## A wanted elastic constant C33 sought among crystals that contain aluminium

The search concerns 9 crystals that contain aluminium, of which one with an elastic constant C33 of 271 GPa (within 8 GPa) is wanted. Each elastic constant C33 is calculated separately with r2SCAN in the unnamed code. Values of the mean nearest-neighbour distance, obtained in earlier calculations, are given for each candidate in the following table.

\begin{tabular}{lrr}
\hline
candidate & structure & mean nearest-neighbour distance (Å) \\
\hline
InAlSb2 & I-42d & 2.716 \\
Al3Ag & I4/mmm & 2.859 \\
ThAl4C4 & I4/m & 2.065 \\
Ti2AlCu & P4/mmm & 2.725 \\
Al4Ni3Ag & P4/mmm & 2.499 \\
TiAl2Mo3C2 & P3m1 & 2.270 \\
AlGaPN & P3m1 & 2.034 \\
Al4GaIr5 & P4/mmm & 2.596 \\
TaAlPt2 & P4/mmm & 2.685 \\
\hline
\end{tabular}

Earlier results for crystals that contain aluminium indicate that a larger mean nearest-neighbour distance mostly comes with a lower elastic constant C33, and the candidates are chosen with this in mind.

The first candidate is Al4GaIr5, for which an elastic constant C33 of 375 GPa is obtained. Too high a value is obtained, so the search moves to a larger mean nearest-neighbour distance. For Al3Ag, with 2.859 Å, the result is 176 GPa. The last two results, joined by a straight line, suggest a mean nearest-neighbour distance of about 2.733 Å. Among those left, Ti2AlCu (2.725 Å) is closest, and it gives 177 GPa. Too low a value is obtained, so the search moves to a smaller mean nearest-neighbour distance. For TaAlPt2, with 2.685 Å, the result is 272 GPa. The crystal sought is thus found after four runs.